For 17 crystals that contain calcium, the task is to find one whose formation energy equals −2.142 eV/atom within 0.100 eV/atom, by calculating the formation energy of single candidates in SevenNet with SevenNet-0.

Values of volume per atom from earlier calculations are given for all candidates in the following table.

\begin{tabular}{lrr}
\hline
candidate & structure & volume per atom (Å³) \\
\hline
CaMg2CdO4 & Cm & 14.89 \\
Sr2Ca2Bi2O & Imm2 & 30.16 \\
BaCaHf2O6 & I-42m & 13.96 \\
Ca3ZrHf2O9 & P4/mmm & 14.03 \\
CaCdF4 & R-3m & 13.88 \\
Ca2ZnF6 & Immm & 12.90 \\
CaS3 & Pmm2 & 21.37 \\
CaZn2CdO4 & Pm & 14.43 \\
CaHfO2F2 & R3m & 12.47 \\
CaTe2 & Pa-3 & 36.26 \\
CaNb2Pb3O9 & P-3m1 & 15.45 \\
Ca2Mg2OF6 & Pmmn & 12.96 \\
Ca2ZnO3 & P-6m2 & 15.14 \\
CaGaAsO & P6\_3mc & 19.72 \\
CaSnS3 & P4mm & 26.45 \\
Ca2TaAlO6 & P4/mmm & 11.89 \\
CaPbB4C4 & I422 & 11.60 \\
\hline
\end{tabular}

The choice of candidates is guided by earlier results for crystals that contain calcium, in which a larger volume per atom mostly goes with a higher formation energy.

1. Starting with Ca2Mg2OF6, a value of −3.470 eV/atom was obtained.
2. Being below the target, the result points to a larger volume per atom. For CaS3 (volume per atom 21.37 Å³), the calculation gave −0.809 eV/atom.
3. A straight line through the last two results put the target at a volume per atom of about 17.16 Å³. Of the remaining candidates, CaNb2Pb3O9 came nearest (15.45 Å³) and gave −2.089 eV/atom.

The target of −2.142 eV/atom is thereby met within the tolerance, and this crystal is identified as the one sought.